The pressure at which Mg3Zn2O5 (R-3m) reaches a chosen lattice parameter c

The target is a lattice parameter c of 37.0824 Å for Mg3Zn2O5 (R-3m), with a tolerance of 0.0300 Å, and the setting to be varied is the pressure. The calculations are done with PBE in the unnamed plane-wave code. The calculations are possible at the settings 0, 2, 4 and 8 GPa and at no others.

The first calculation, at 2 GPa, gives 36.9396 Å. So far the value is too low. Since pressure usually shortens the lattice parameters, the next setting should lie on the side that corrects this, and 0 GPa was chosen. It gave 37.0920 Å. This result lies close enough to the target, so no further runs are needed.